The question is which of 9 crystals that contain magnesium has a minimum direct gap of 6.275 eV, within 0.200 eV. The minimum direct gap is calculated with MS2 in GPAW, one candidate at a time. For each candidate, the mean nearest-neighbour distance is known from previous calculations:

| candidate | structure | mean nearest-neighbour distance (Å) |
|---|---|---|
| Mg2Ge | antifluorite | 2.76 |
| LiMgAs | half-Heusler | 2.67 |
| MgCd2SeS2 | P3m1 | 2.51 |
| MgIn2S4 | spinel | 2.51 |
| MgSO4 | I-4 | 1.56 |
| CaMgAsBr | Pmm2 | 2.69 |
| CaMgAsI | Pmm2 | 2.74 |
| Mg2C | antifluorite | 2.34 |
| KMgF3 | cubic perovskite | 2.16 |

In earlier results for crystals that contain magnesium, the minimum direct gap was mostly smaller where the mean nearest-neighbour distance was larger. I took this as the guide for the search. The first candidate is Mg2C, with a minimum direct gap of 1.799 eV. That is too low, so the next candidate has a smaller mean nearest-neighbour distance: MgSO4, at 1.56 Å. It gives 6.141 eV. This is the crystal I was looking for, so the search ends here.